I wanted the pressure at which TiMoTe2Se2 (Pm) has a lattice parameter c of 13.08 Å, to within 0.01 Å. To find it, I ran PBE+D3(BJ) in VASP 6.6.1. Runs are possible at 0, 0.5, 1 and 1.5 GPa and at no other settings.

I began with 0 GPa and got 13.16 Å. The result so far is too high. Since pressure usually shortens the lattice parameters, I moved to 0.5 GPa, which gives 13.08 Å. This lies within the tolerance, which ends the search after two runs.